## Searching crystals of three elements for a wanted minimum direct gap

The aim is to find, among 12 crystals of three elements, a crystal whose minimum direct gap is 2.880 eV within 0.200 eV. We calculate one candidate after another, using MS2 in GPAW 26.7.0. Before these calculations, the structures were relaxed with a different method, PBEsol. For every candidate we already know the mean atomic mass, given in the following table.

| candidate | mean atomic mass (u) |
|---|---|
| GaAlAs2 (P3m1) | 61.64 |
| SiPbO3 (cubic perovskite) | 56.66 |
| ScAlN2 (P3m1) | 24.99 |
| GaAlAs2 (P-4m2) | 61.64 |
| LaFeO3 (R-3c) | 48.55 |
| Li2BrCl (P3m1) | 32.31 |
| GaB2P3 (I-4m2) | 30.71 |
| In2CdO4 (Imma) | 58.01 |
| NbCu3Se4 (P-43m) | 74.93 |
| K2SnCl6 (Fm-3m) | 45.51 |
| AlInO3 (R32) | 37.96 |
| ZrSiO4 (F-43m) | 30.55 |

For crystals of three elements, earlier results suggest that the minimum direct gap is mostly smaller where the mean atomic mass is higher. We let this guide the search.

We start with In2CdO4, which gives 0.275 eV. Too low, so we move to a lower mean atomic mass and try Li2BrCl (32.31 u). Its result is 5.914 eV. From the last two results, a straight line reaches the target at a mean atomic mass of about 46.14 u. We take K2SnCl6 (45.51 u), the nearest remaining candidate, and get 2.990 eV. Its value matches the target of 2.880 eV within the tolerance, so this is the crystal the search was meant to find.